# Step by step: screening crystals that contain chlorine for their band gap

The task is to pick, from 8 crystals that contain chlorine, the one whose band gap is 5.4 eV within 0.2 eV. We work through the candidates one by one, using PBEsol+D3(BJ) in VASP.

For every candidate, the mean atomic mass is already known. The table lists it.

| candidate | structure | mean atomic mass (u) |
|---|---|---|
| NaCl | rock salt | 29.2 |
| KCdCClO3 | P-6m2 | 35.3 |
| CdCl2 | R-3m | 61.1 |
| Cs2Pb2Br3Cl3 | R-3m | 102.6 |
| MgCl2 | CdI2 type | 31.7 |
| LaBi2ClO4 | P4/mmm | 82.0 |
| ZnCdAsCl | R3m | 72.0 |
| MgCl2 | P6_3/mmc | 31.7 |

When we look at earlier results for crystals that contain chlorine, a higher mean atomic mass tends to go with a smaller band gap. That gives us a sensible way to choose. Our first calculation is for KCdCClO3, with a result of 1.6 eV. To bring the value up toward the target, we try NaCl, with a lower mean atomic mass of 29.2 u. The result is 5.2 eV. This is within the tolerance of the target, so this crystal is the one we were looking for.